Which of 9 crystals that contain bismuth has a Debye temperature of 312.09 K, within 5.00 K? The Debye temperature is calculated for one candidate at a time, with PBEsol in the unnamed code.

The mean nearest-neighbour distance of every candidate is known from earlier calculations. Here they are.

```json
[
  {"candidate": "In2BiAs", "structure": "P-4m2", "mean nearest-neighbour distance (Å)": 2.73},
  {"candidate": "Cd2BiSbO6", "structure": "R3", "mean nearest-neighbour distance (Å)": 2.09},
  {"candidate": "CdBiO3", "structure": "R3", "mean nearest-neighbour distance (Å)": 2.18},
  {"candidate": "In4Bi3As", "structure": "P-43m", "mean nearest-neighbour distance (Å)": 2.77},
  {"candidate": "ThBi", "structure": "CsCl type", "mean nearest-neighbour distance (Å)": 3.37},
  {"candidate": "ThBi", "structure": "NiAs type", "mean nearest-neighbour distance (Å)": 3.24},
  {"candidate": "InBi", "structure": "zinc blende", "mean nearest-neighbour distance (Å)": 2.91},
  {"candidate": "In4BiAs3", "structure": "P-43m", "mean nearest-neighbour distance (Å)": 2.69},
  {"candidate": "PtBi", "structure": "NiAs type", "mean nearest-neighbour distance (Å)": 2.81}
]
```

We can use a trend here. Earlier results for crystals that contain bismuth show that the Debye temperature is mostly lower where the mean nearest-neighbour distance is larger. This points to the next candidate. Candidate one is PtBi. Its calculated Debye temperature is 180.26 K. The value is below the target. Next is CdBiO3, with a smaller mean nearest-neighbour distance of 2.18 Å. It gives 280.15 K. Below target, so the search turns to a smaller mean nearest-neighbour distance. Cd2BiSbO6 has 2.09 Å and gives 309.08 K. That is close enough to 312.09 K. The search ends after three runs.